Target: a lattice parameter a of 3.815 Å (tolerance 0.008 Å) for CoRuSi4 (R-3m), adjusted through the pressure. Method: MACE-MPA-0, MACE 0.3.16. Calculations are available only at 0, 5, 10 and 20 GPa.

A first run was made at 0 GPa. It gives 3.857 Å. Because pressure usually shortens the lattice parameters and the present value is too high, setting 5 GPa was taken next. It gave 3.816 Å. The result agrees with the target of 3.815 Å within the tolerance, so no further runs were made.